We look among 16 crystals of two elements for one whose density is 15.676 g/cm³, to within 0.500 g/cm³. Each candidate is calculated separately with PW91 in SIESTA.

Each candidate with its mean atomic mass, which we already have:

| candidate | structure | mean atomic mass (u) |
|---|---|---|
| TiPd3 | Cu3Au type | 91.78 |
| Mg5Au | R32 | 53.08 |
| GePb | zinc blende | 139.91 |
| AlN | zinc blende | 20.49 |
| AlRu | CsCl type | 64.03 |
| InAg | P4/mmm | 111.34 |
| AgAu3 | Cu3Au type | 174.69 |
| SiC | rock salt | 20.05 |
| Lu2O3 | C2/m | 79.59 |
| CaCu5 | P6/mmm | 59.63 |
| AlSb | wurtzite | 74.37 |
| PtMo | Pmma | 145.52 |
| BN | wurtzite | 12.41 |
| LiAg | CsCl type | 57.41 |
| TaN | P-62m | 97.48 |
| Ti3Au | Cu3Au type | 85.14 |

Among crystals of two elements, a higher mean atomic mass has mostly gone with a higher density in earlier results, so the search uses that.

The first run, for InAg, gives 8.640 g/cm³.

Below target. Next is AgAu3, with a higher mean atomic mass of 174.69 u. Result: 15.931 g/cm³.

So this is the crystal we were looking for.